### Picking from crystals of space group Pmma the crystal closest to a target density of states near the Fermi level

Target: a density of states near the Fermi level of 0.659 states/eV per atom, give or take 0.020 states/eV per atom. Candidates: 9 crystals of space group Pmma. Method: TPSS in VASP, one crystal per run. The geometries come from an earlier relaxation with PBEsol, not from the method used for the values. Known beforehand, the mean atomic mass of the candidates:

| candidate | mean atomic mass (u) |
|---|---|
| PtSi | 112 |
| AgMo | 102 |
| HfTiGe2 | 93 |
| WMo3 | 118 |
| IrMo | 144 |
| PtRe | 191 |
| PtMo | 146 |
| SiSn | 73 |
| TiPt | 121 |

Earlier results for crystals of space group Pmma show that those with a higher mean atomic mass mostly have a higher density of states near the Fermi level. That guides the choice here.

We start with PtSi, which gives 0.352 states/eV per atom. Too low, so we go to a higher mean atomic mass: IrMo (144 u), which gives 0.667 states/eV per atom. That matches the target of 0.659 states/eV per atom, so this crystal is the one, found after two runs.